Calculations with Tersoff in LAMMPS were used to find the pressure at which Si9Ge (Cm) has a mean nearest-neighbour distance of 2.345 Å, within 0.002 Å. Only 0, 1.5, 3 and 6 GPa are available as settings for these runs.

The first run, at 0 GPa, gave 2.356 Å. So far the value is too high. The next setting, 3 GPa, was picked on the side indicated by the fact that pressure usually brings the atoms closer together, and it gave 2.333 Å. A linear estimate from the last two runs puts the target at about 1.4 GPa, so the nearest setting available, 1.5 GPa, was used next. It gave 2.344 Å. The target of 2.345 Å is met within the tolerance, so no further runs were needed.